Calculations with revPBE in GPAW 26.7.0 determine the ionisation energy of 9 films that contain antimony, one at a time, until one comes to 4.50 eV, within 0.03 eV. Geometries were taken from a prior relaxation with PBEsol.

Below is the band gap of each candidate, taken from earlier calculations.

```
candidate         crystal structure    film  band gap (eV)
Al2SbP(11-20)                  P3m1   8.2 Å           1.29
Ga2SbAs(11-20)                  R3m   8.3 Å           0.89
In3SbP2(11-20)                 P3m1   8.6 Å           1.16
Al6SbAs5(10-10)                P31m  18.3 Å           1.33
Al3SbAsP(010)                    Cm   8.2 Å           1.09
In3Sb2As(11-20)                P3m1   6.8 Å           0.32
Na3Sb(10-11)               P6_3/mmc   8.3 Å           0.40
Ga2InSbP2(11-20)               P3m1   4.1 Å           1.72
AlGaSbP(11-20)                  R3m   8.2 Å           0.92
```

Earlier results for films that contain antimony show that those with a larger band gap mostly have a higher ionisation energy. This trend guided the choice of candidates.

For In3SbP2(11-20), the first candidate, the ionisation energy comes out as 4.74 eV.

Too high, so the search moves to a smaller band gap. Al3SbAsP(010), with 1.09 eV, gives 5.11 eV.

With Al3SbAsP(010), the result moves the wrong way despite the rule of thumb, so the band gap does not explain everything. The search proceeds. With the value too high, the next candidate is Ga2SbAs(11-20), with a smaller band gap (0.89 eV). It yields 4.51 eV.

This is the crystal that was looked for, and the search ends.